The question here is which share of Te replaced by Se brings the mean nearest-neighbour distance of Ge2BiSbTe5 (Cm) to 2.658 Å, within 0.006 Å. We answer it with PBEsol calculations in the unnamed plane-wave code. The possible settings are 0, 20, 60, 80 and 100 %. Runs at other values are not an option.

The search opens at 80 %, with a result of 2.674 Å. That lies above the target. To see which way to go, a second run is made at 60 %, and it gives 2.698 Å. On a straight line through the last two points, the target sits at about 93 %. The closest setting available is 100 %, with a result of 2.659 Å. With this result inside the tolerance, the search is complete after three runs.